Task: find the strain along [1-100] under uniaxial stress at which Zn2CdS3 (P3m1) has a band gap of 1.48 eV ± 0.01 eV, using TPSS in VASP. You can run the calculation at -3.6, -2.4, -1.2 and 0 %, but at no other setting.

Starting point: 0 %, giving 1.57 eV.

The first run used an end setting of the range and its result was too high, so only settings on one side remain. The next is −1.2 %, which gives 1.53 eV.

From a straight line through the last two points, the target lies at about −2.7 %. At −2.4 %, the nearest available setting, the run gives 1.49 eV.

The result is close enough to 1.48 eV, and the search ends here.